The target is a strain normal to the plane of 0.7 % (within 0.1 %) for ScAl8Co4 (I4/mmm). Calculations with PBEsol in VASP locate the required biaxial strain in the (110) plane. Runs are available at -1.6, -0.8, +0.8 and +1.6 % and at no intermediate values.

A first calculation at -0.8 % returns 0.5 %. Physical reasoning sets the next step: a crystal that is stretched in a plane usually gets thinner across it. As the value is too low, the search continues at -1.6 % and obtains 1.0 %. Since neither -1.6 % nor -0.8 % gives a result within the tolerance, no setting is found, even though these neighbours bracket the target of 0.7 %. The closest is -0.8 %, at 0.5 %. By linear interpolation, the target corresponds to about -1.12 %.